## Screening single layers for a target work function

We search 10 single layers for a crystal with a work function of 4.4 eV, accepting deviations up to 0.1 eV. Each candidate is calculated separately with PBE in GPAW 26.7.0. The following table lists the mean nearest-neighbour distance of each candidate, as known from earlier calculations.

```
candidate  mean nearest-neighbour distance (Å)
W2Se3S                                    2.48
HfVS4                                     2.42
Se3Br                                     2.34
HfTaTe4                                   2.83
ReWTe4                                    2.71
ReWSe4                                    2.53
CrSe2                                     2.49
NbMoS4                                    2.44
CrPTe4                                    2.54
ZrNbWS6                                   2.47
```

In earlier results for single layers, those with a larger mean nearest-neighbour distance have mostly shown a smaller work function, and the selection of candidates relies on this.

The search starts with HfVS4, whose work function is calculated to be 5.9 eV. This is too high, so the next candidate should have a larger mean nearest-neighbour distance. We choose HfTaTe4, whose mean nearest-neighbour distance is 2.83 Å, and obtain 4.5 eV. That agrees with the target of 4.4 eV closely enough, so this is the crystal in question, and the search stops.